At what biaxial strain in the (0001) plane does the density of NbW2MoS8 (P3m1) reach 6.231 g/cm³, within 0.008 g/cm³? Calculations with r2SCAN+D3(BJ) in GPAW were used to find out. Bear in mind that we can only look at -1.5, -1, -0.5 and 0 %, since those are the settings for which runs can be done here.

The search begins at 0 %, which gives 6.171 g/cm³. The value so far is too low. Since stretching a crystal usually lowers its density, the next setting to try is −1 %, which gives 6.281 g/cm³. A straight-line estimate through the last two runs lands at about −0.55 %. Since −0.5 % is the nearest available setting, that was run next, giving 6.228 g/cm³. This is within the tolerance of the target, so the search stops here after three runs.